Goal: a volume per atom of 12.78 Å³ (within 0.02 Å³) for AlGaInN3 (Imm2), to be reached by adjusting the biaxial strain in the (001) plane. All runs used PBE in CP2K. Only the settings 0, +1.2, +2.4 and +3.6 % were available for runs.

Started at +1.2 %. Result: 12.91 Å³. Result too high. Because stretching a crystal usually gives it more volume, the search moved to 0 %, which returned 12.78 Å³. The result lay within the tolerance, so the search stopped there.